At what pressure does the lattice parameter b of WSnO5 (Cc) come to 4.79 Å, within 0.01 Å? To find out, we ran r2SCAN calculations in VASP at several settings. Runs are only possible at the following settings: 0, 2, 4 and 6 GPa.

A first run at 0 GPa comes out at 4.85 Å. Our current value is too high. Physics points the way here: pressure usually shortens the lattice parameters. Following that, we moved to 4 GPa and obtained 4.79 Å. The result is within the tolerance, which completes the search after two runs.